**Finding a crystal with a set maximum zone-centre phonon frequency without LO shift among crystals of space group Cm that contain nitrogen**

Task: among 13 crystals of space group Cm that contain nitrogen, find one with a maximum zone-centre phonon frequency without LO shift of 575.8 cm⁻¹ ± 30.0 cm⁻¹. Each candidate is calculated separately with GFN1-xTB in tblite 0.8.0. For every candidate, the bulk modulus is already available from previous calculations and is listed below.

```
candidate   bulk modulus (GPa)
Al4Ga4P7N                 70.1
Al5GaP5N                  71.0
AlB5As3N3                176.1
InB5As3N3                125.9
B4PN3                    287.2
HfTi5C3N3                229.0
B3AsN2                   162.4
Al4In4P7N                 68.2
B6SbN5                   241.6
ScGa4InN6                 98.7
AlGa6As5N2                62.9
Al6GaAs6N                 66.2
Al5AsP3N                  70.9
```

Guide for the choice: in earlier results for crystals of space group Cm that contain nitrogen, the maximum zone-centre phonon frequency without LO shift was mostly higher where the bulk modulus was higher. Starting with AlGa6As5N2, the maximum zone-centre phonon frequency without LO shift comes out at 492.8 cm⁻¹. The result is below the target. We move to a higher bulk modulus and take Al5GaP5N (71.0 GPa), which gives 428.5 cm⁻¹. Al5GaP5N gives a result further from the target than its bulk modulus would suggest. The bulk modulus is not all that counts, and the search goes on. Since that is too low, ScGa4InN6, with a higher bulk modulus of 98.7 GPa, is next. Result: 562.7 cm⁻¹. This is the crystal that was looked for. Total: three runs.